A search is made among 11 films that contain tantalum for a density of states near the Fermi level of 0.35 states/eV per atom, within 0.02 states/eV per atom. One candidate at a time is calculated, with PBEsol in the unnamed plane-wave code.

Earlier calculations give the following values of mean nearest-neighbour distance for the candidates.

| candidate | crystal structure | film | mean nearest-neighbour distance (Å) |
|---|---|---|---|
| TiTa2Si2(100) | P4/mbm | 6.6 Å | 2.5113 |
| TaMoCN(11-20) | P-6m2 | 7.2 Å | 2.0549 |
| Ta2VC3(010) | Immm | 10.9 Å | 2.1099 |
| TaMo3N4(010) | C2/m | 7.2 Å | 2.0904 |
| TaSiGe(001) | – | 8 Å, Ge at the surface | 2.6455 |
| Hf2TaSi3C6(11-20) | – | 10 Å, Ta at the surface | 1.9255 |
| TaNbRu2(110) | P4/mmm | 8.6 Å | 2.6264 |
| Ta6Nb4C5(11-20) | – | 8 Å, Nb at the surface | 2.1010 |
| TaNb2VRu4(010) | – | 12 Å, V at the surface | 2.5563 |
| Zr4Ta6C5(11-20) | – | 8 Å, Zr at the surface | 2.1364 |
| TaGe2(0001) | – | 9 Å, Ge at the surface | 2.6075 |

Earlier results for films that contain tantalum show that those with a larger mean nearest-neighbour distance mostly have a higher density of states near the Fermi level. This was used to guide the choice.

A first calculation, for TaNbRu2(110), gives 0.95 states/eV per atom.

To bring the result down, TaMoCN(11-20) is calculated next, with a smaller mean nearest-neighbour distance of 2.0549 Å. It gives 0.36 states/eV per atom.

This crystal meets the target. The search was completed in two runs.